## Tuning the uniaxial stress of SiGe6Pb (Amm2) by strain along [010] under uniaxial stress

Calculations (PBEsol+D3, GPAW 26.7.0) are used to find at which strain along [010] under uniaxial stress the uniaxial stress of SiGe6Pb (Amm2) equals 0.70 GPa, to within 0.20 GPa. No settings other than -1.6, -0.8, +0.8 and +1.6 % can be run.

A first run at −1.6 % gives −1.64 GPa.

Result so far: too low. It is known that more stretching needs more tensile stress. Accordingly, +0.8 % was run next and gave 0.75 GPa.

This is within the tolerance, and the search ends.